For HfSi4GeN8 (Pm), I want to know at which biaxial strain in the (001) plane the density equals 4.634 g/cm³ to within 0.010 g/cm³. I run SevenNet 0.13.0 with SevenNet-l3i5 at a series of settings to find out. I have set up calculations at -2.4, -1.2, 0, +1.2 and +2.4 % only. Settings between these values are not possible.

At 0 % I get 4.708 g/cm³. The value so far was too high. Since stretching a crystal usually lowers its density, I moved to +1.2 %, on the side this points to, and obtained 4.638 g/cm³. This meets the target within the tolerance, so I concluded the search after two runs.